Among 12 films with (110) faces, a crystal with an ionisation energy of 5.551 eV, within 0.080 eV, is sought. Candidates are calculated one after the other with RPBE in GPAW. Relaxation of the crystal structures was carried out earlier with PBEsol. Below, the candidates are listed together with their band gap, known from earlier calculations.

| candidate | crystal structure | film | band gap (eV) |
|---|---|---|---|
| InAlN2(110) | P4/mmm | 8.8 Å | 0.56 |
| PbS(110) | rock salt | 16.7 Å | 0.90 |
| ZnTe(110) | zinc blende | 8.6 Å | 2.07 |
| MgWO4(110) | I4_1/amd | 9.5 Å | 4.01 |
| ZnCd2Te3(110) | Cmc2_1 | 4.4 Å | 2.75 |
| Al2SbAs(110) | – | 9 Å, As at the surface | 0.87 |
| Li2GeO3(110) | Cmc2_1 | 14.3 Å | 3.49 |
| GaP(110) | zinc blende | 7.7 Å | 1.32 |
| CdO(110) | zinc blende | 10.8 Å | 0.50 |
| BPC2(110) | P222_1 | 14.3 Å | 0.43 |
| AlSb(110) | – | 9 Å, Sb at the surface | 0.74 |
| Mg2Si(110) | antifluorite | 4.5 Å | 0.60 |

Earlier results for films with (110) faces show that those with a larger band gap mostly have a higher ionisation energy. This trend is used to guide the choice of candidates. A first calculation was made for PbS(110), giving 4.369 eV. To bring the result up, a candidate with a larger band gap is needed. The next calculation is for ZnCd2Te3(110), with a band gap of 2.75 eV, and gives 5.447 eV. Since the result was too low, Li2GeO3(110) was chosen next for its larger band gap of 3.49 eV. A value of 5.551 eV was obtained. The result matches the target, 5.551 eV, and this crystal is accepted. The search is completed after three runs.